We want to find the biaxial strain in the (100) plane at which the mean nearest-neighbour distance of AgGaS2 (I-42d) reaches 2.3663 Å, within 0.0006 Å. To answer this, we run calculations with r2SCAN in VASP 6.6.1. Only the settings 0, +1.2, +2.4 and +3.6 % are open to us for calculations.

At 0 %, our first run yields 2.3533 Å. So far the result is too low. We know that stretching a crystal usually moves its atoms apart. This points to +1.2 %, which yields 2.3572 Å. The last two runs suggest, by a straight line, that the target lies at about +4.0 %. We therefore run at +3.6 %, the closest available choice, and get 2.3663 Å. Since the value is within the tolerance, the search ends.

Here are all the runs described above, listed from first to last:

```
strain (%)  mean nearest-neighbour distance (Å)
0                                        2.3533
1.2                                      2.3572
3.6                                      2.3663
```